For KZnF3 (cubic perovskite), we look for the pressure that brings the mean nearest-neighbour distance to 2.12 Å, within 0.01 Å. Each run uses r2SCAN in VASP. The settings we can actually compute are 0, 3, 6 and 12 GPa, and that is the full list.

The first run, at 0 GPa, gives 2.19 Å.

Right now we are too high. Here the physics helps: pressure usually brings the atoms closer together. That points us to 3 GPa, which gives 2.17 Å.

If we draw a straight line through the last two points, it reaches the target near 10.5 GPa. We run the closest available setting, 12 GPa, and get 2.12 Å.

Close enough: the result sits within the tolerance, so the search ends here.